Our task is to find a crystal. It should have a density of 5.611 g/cm³, within 0.200 g/cm³. The candidates are 11 crystals of space group Pmmm, and we calculate them one by one with PBE in GPAW. Each candidate has a known mean atomic mass. The following table lists them.

```json
[
  {"candidate": "Hf4P3C", "mean atomic mass (u)": 102},
  {"candidate": "Al4NiCu2Ag", "mean atomic mass (u)": 50},
  {"candidate": "V4Si3Ge", "mean atomic mass (u)": 45},
  {"candidate": "TiCrCN", "mean atomic mass (u)": 31},
  {"candidate": "MnCoPd2", "mean atomic mass (u)": 82},
  {"candidate": "Fe2CoAg", "mean atomic mass (u)": 70},
  {"candidate": "Ba2LaCu3O7", "mean atomic mass (u)": 55},
  {"candidate": "Ni2AuIr", "mean atomic mass (u)": 127},
  {"candidate": "Zr2SiGe", "mean atomic mass (u)": 71},
  {"candidate": "MnFeNiPt", "mean atomic mass (u)": 91},
  {"candidate": "CsCdI2Cl", "mean atomic mass (u)": 107}
]
```

Earlier results for crystals of space group Pmmm show a trend. Those with a higher mean atomic mass mostly have a higher density. We use this to guide our choice. Let us begin with Ni2AuIr. Its density is 15.376 g/cm³. This result is too high. So we pick a crystal with a lower mean atomic mass. We choose V4Si3Ge, whose mean atomic mass is 45 u. It gives 5.558 g/cm³. So this crystal matches the target of 5.611 g/cm³. We can stop the search now.